Which of 12 crystals that contain lithium has a transverse speed of sound of 3.52 km/s, within 0.09 km/s? Calculations with PET-OMat-S in UPET 0.3.1 are run for one candidate at a time. The starting point is the volume per atom of each candidate, taken from earlier calculations. The table lists them.

\begin{tabular}{lrr}
\hline
candidate & structure & volume per atom (Å³) \\
\hline
NaLiMgMn3O8 & R3m & 10.98 \\
Li2AlGaTeSe3 & P1 & 25.45 \\
Li2Cr3SO8 & R-3m & 10.38 \\
LiY2MgNi & Cmmm & 23.11 \\
Li3NbS4 & P-43m & 28.20 \\
LiAlS2 & R-3m & 16.02 \\
Li3CoNi5Ge3 & Imm2 & 11.31 \\
Li2VO3 & Cc & 8.81 \\
LiAu2 & CdI2 type & 16.49 \\
Li4Zr3Ti & I4mm & 21.13 \\
Li2NbBiO6 & R-3 & 11.73 \\
Li4P3C2N & Amm2 & 20.77 \\
\hline
\end{tabular}

Among crystals that contain lithium, a larger volume per atom mostly goes with a smaller value of the transverse speed of sound, according to earlier results. The search uses this relation.

For the first candidate, Li4P3C2N, the transverse speed of sound is 2.27 km/s. The target lies above this value. The next crystal should have a smaller volume per atom, and Li2NbBiO6, at 11.73 Å³, is chosen. Its result is 3.46 km/s. This crystal is therefore the one sought, and the search ends.